The question addressed here is which biaxial strain in the (100) plane brings the Fermi velocity of TiCo2Ni (P4/mmm) to 2.393 ×10⁵ m/s, to within 0.005 ×10⁵ m/s, and it is answered by a series of PBEsol calculations with SIESTA 5.4.2. Runs are available at -1.6, -0.8, 0, +0.8 and +1.6 % and at no other setting.

A first calculation at 0 % gives a value of 2.374 ×10⁵ m/s.

This value is too low, and since a single run does not show which way to go, a second run is made at −0.8 %. It gives 2.340 ×10⁵ m/s.

The linear estimate from the last two runs places the target at roughly +0.45 %, so the next run is made at +0.8 %, the nearest setting available. It gives 2.395 ×10⁵ m/s.

The target of 2.393 ×10⁵ m/s is thus met within the tolerance, which concludes the search.